Searching crystals that contain caesium for a wanted effective hole mass

The task was to find a crystal with an effective hole mass of 2.3 mₑ, within 0.1 mₑ, among 9 crystals that contain caesium. Calculations used GLLB-SC in GPAW, one crystal after another. A prior relaxation with PBE supplied the crystal structures.

The band gap of every candidate was already known from earlier calculations. Here they are.

```
candidate         structure  band gap (eV)
Cs3Sb2Cl9              P321            3.8
Cs2TeSe2             Cmc2_1            1.8
Cs2SnICl5              I4mm            3.3
CsAg3O2               P-3m1            2.9
Cs2YAgCl6             Fm-3m            6.4
Cs2GePbI6            P4/mmm            1.6
CsGeI2Br               Pmmm            2.7
Cs2Al2SO3              R-3m            6.6
CsSnBr3    cubic perovskite            1.4
```

Among crystals that contain caesium, a larger band gap had mostly gone with a larger effective hole mass in earlier results. We used this to choose.

The first candidate was CsGeI2Br. Its effective hole mass came out as 0.4 mₑ. Below the target. A crystal with a larger band gap was needed. We took Cs2YAgCl6 (6.4 eV), which gave 0.9 mₑ. Too low. The next candidate needed a larger band gap. Cs2Al2SO3 had 6.6 eV and gave 2.3 mₑ. That was within the tolerance, so this crystal was the one sought. No more crystals were tried.